# Share of Ge replaced by Sn as a handle on the lattice parameter b of SiGe3O8 (P2/m)

The goal is to find the share of Ge replaced by Sn at which the lattice parameter b for SiGe3O8 (P2/m) comes to 3.0228 Å, within 0.0100 Å. I ran rigid-ion Morse calculations in LAMMPS at several settings. Keep in mind that runs are only possible at 0, 33.3, 66.7 and 100 %, so the answer has to be one of those settings.

Starting at 100 %, the result is 3.1129 Å.
That first value was too high, and because it came from the setting at the edge of the range, there's just one direction left to try. 66.7 % came next and gave 3.0262 Å.
That sits within the tolerance of the target, so no further runs are needed. Total: two runs.